Finding the share of Al replaced by In that gives ScAl3 (Cu3Au type) a desired entropy at 298 K

At which share of Al replaced by In does the entropy at 298 K of ScAl3 (Cu3Au type) come to 23.3 J/(K·mol of atoms), within 0.9 J/(K·mol of atoms)? We settle this by calculations with PET-OMAD-S in UPET 0.3.1. Calculations are available only at the following settings: 0, 33.3, 66.7, 83.3 and 100 %.

A first calculation at 100 % yields 41.8 J/(K·mol of atoms). Starting at the limit of the range, the first run gave too high a value. The remaining settings all lie on one side of it. Of these, 66.7 % comes next. Its run gives 35.9 J/(K·mol of atoms). Continuing in the same direction to 33.3 % gives 29.8 J/(K·mol of atoms), as the previous step had not gone far enough. That moved in the right direction without reaching the target. A run further on, at 0 %, gives 23.9 J/(K·mol of atoms). This is close enough to 23.3 J/(K·mol of atoms) to end the search, which took four runs in total.